The search for a given surface energy among films that contain indium

This section searches 11 films that contain indium for one whose surface energy equals 1.42 J/m², allowing a deviation of 0.05 J/m². Each candidate is calculated separately in Quantum ESPRESSO 7.5 with PBEsol.

Previous calculations have established the mean nearest-neighbour distance of each candidate. The table below presents these values.

| candidate | crystal structure | film | mean nearest-neighbour distance (Å) |
|---|---|---|---|
| BaIn4(100) | I4/mmm | 9.9 Å | 3.10 |
| Ga3InP4(010) | Cm | 9.8 Å | 2.36 |
| In2Cu(010) | C2/m | 3.5 Å | 2.57 |
| AlGaInN3(001) | P2_1 | 4.9 Å | 1.87 |
| MgTiIn2N4(11-20) | P-6m2 | 5.3 Å | 2.01 |
| GaInN2(010) | Pmc2_1 | 17.5 Å | 1.99 |
| InNi(10-10) | P6/mmm | 7.5 Å | 2.56 |
| In2Ag(101) | I4/mcm | 4.3 Å | 2.84 |
| AlGaInP3(010) | Cm | 7.9 Å | 2.37 |
| Ga2InN3(100) | Cmc2_1 | 9.9 Å | 1.93 |
| Al3InN4(010) | Cm | 4.8 Å | 1.86 |

For films that contain indium, previous results suggest that the mean nearest-neighbour distance and the surface energy tend to move in opposite directions: those with a larger mean nearest-neighbour distance mostly have a lower surface energy. This serves as a guide in the present search.

As the first candidate, Ga3InP4(010) is calculated, yielding a surface energy of 0.80 J/m². Since the result falls short of the target, the next candidate is chosen with a smaller mean nearest-neighbour distance. This is AlGaInN3(001), with a mean nearest-neighbour distance of 1.87 Å, and its calculation yields 2.07 J/m². The straight line defined by the last two results reaches the target at a mean nearest-neighbour distance of approximately 2.12 Å. The next calculation is therefore made for MgTiIn2N4(11-20), whose mean nearest-neighbour distance of 2.01 Å is closest, and gives 1.51 J/m². After three runs, the search ends without a match. The results so far, read together with the rule that guided the search, place the wanted crystal at a mean nearest-neighbour distance between 2.01 Å and 2.36 Å. However, none of the remaining candidates falls within this interval. The closest result was that of MgTiIn2N4(11-20), at 1.51 J/m², against a target of 1.42 J/m².